To find which of 10 crystals that contain gold reaches a minimum direct gap of 0.728 eV within 0.050 eV, the minimum direct gap is calculated for one candidate after another with r2SCAN+rVV10 in VASP. Geometries were taken from a prior relaxation with PBEsol.

The following table gives the known mean atomic mass of every candidate.

```
candidate            mean atomic mass (u)
Rb2Zr2Au2PN3 (Fmm2)                  82.0
Cs2Zr2Au2PN3 (Fmm2)                  91.5
AuAsP2O7 (C2)                        40.5
AuAsP2S7 (C2)                        50.8
Au8SO3 (P-42m)                      138.0
CsAuBr2Cl (Cm)                      105.0
CuAuRe2O8 (I-4)                      63.4
ScAuSe2 (P3m1)                      100.0
AuAsP2Se7 (C2)                       80.6
KAuRe2O8 (I-4)                       61.4
```

Earlier results for crystals that contain gold show that those with a higher mean atomic mass mostly have a smaller minimum direct gap. This guides the choice.

Run 1 is KAuRe2O8. Its minimum direct gap is 1.632 eV. Too high. The next choice is ScAuSe2, whose mean atomic mass is higher at 100.0 u. It yields 0.184 eV. Joining the last two results by a straight line, the target corresponds to a mean atomic mass near 85.5 u. Next is Rb2Zr2Au2PN3, at 82.0 u, giving 0.732 eV. The target value 0.728 eV is met by this crystal, and the search stops.